Reaching a target volume per atom in CdPb3S4 (R-3m) by adjusting the biaxial strain in the (0001) plane

We seek the biaxial strain in the (0001) plane at which CdPb3S4 (R-3m) has a volume per atom of 26.1 Å³, to within 0.1 Å³. The answer comes from PBE calculations run in VASP. Runs can be carried out at 0, +1, +2 and +3 %, and at no other setting.

At +2 %, the first calculation gives 25.9 Å³.

So far the value is too low. The relevant fact is that stretching a crystal usually gives it more volume. Accordingly, +3 % is tried next. Its result is 26.1 Å³.

This lies within the tolerance of the target, and the search ends.